We want to find, among 15 crystals that contain oxygen, one with a shear modulus of 86 GPa, give or take 3 GPa. Candidates are calculated one after another with SevenNet-l3i5 in SevenNet.

From previous calculations, the formation energy of each candidate is as follows.

```
candidate   structure  formation energy (eV/atom)
SiO2         I4_1/amd                       −2.52
BaSrHfTiO6     P4/nmm                       −3.23
LiSmO2       P6_3/mmc                       −2.74
LuNbSiGeO8      I-4m2                       −2.60
CeZr3O8         Pm-3m                       −3.30
ZrNbO4           R-3m                       −2.74
Zr2N2O         I4/mmm                       −2.06
Zn5CuO6         P-4m2                       −1.24
Sr4ZrHfO8        P2/m                       −3.12
HfGeO4          I-4m2                       −2.48
Ba2SrTi3O9      P-3m1                       −3.10
LaSeO            Cmce                       −2.63
NaLaIrO4         I4mm                       −1.83
YAsO4        I4_1/amd                       −2.36
Ba3ZrNb2O9     P4/mmm                       −2.91
```

The choice is guided by earlier results for crystals that contain oxygen, in which candidates with a higher formation energy mostly have a lower shear modulus.

A first calculation, for NaLaIrO4, yields a shear modulus of 41 GPa.

Since the value is too low, a crystal with a lower formation energy comes next. That is LaSeO, at −2.63 eV/atom, and it yields 32 GPa.

With LaSeO, the result moves further from the target rather than closer, so the formation energy alone cannot guide the search. We keep going. Since the value is too low, a crystal with a lower formation energy comes next. That is CeZr3O8, at −3.30 eV/atom, and it yields 89 GPa.

That matches the target of 86 GPa, and the search stops after three runs.